## HfB2 (P6/mmm): adjusting share of Hf replaced by Nb to reach a wanted Young's modulus

We want to find the share of Hf replaced by Nb at which HfB2 (P6/mmm) has a Young's modulus of 541 GPa, within 4 GPa. The runs are done with PBEsol, using VASP. The calculations are limited to a fixed set of settings, namely 0, 25, 50, 75 and 100 %, and no values in between are available.

The first run, at 50 %, gives 562 GPa. The value is above the target. With a single point the direction is not yet known, so a second run follows at 25 %. It gives 563 GPa.

We moved further from the target with that step. At 75 %, on the opposite side, the result is 543 GPa. That settles it. At 75 %, the result of 543 GPa lies within the tolerance, after three runs.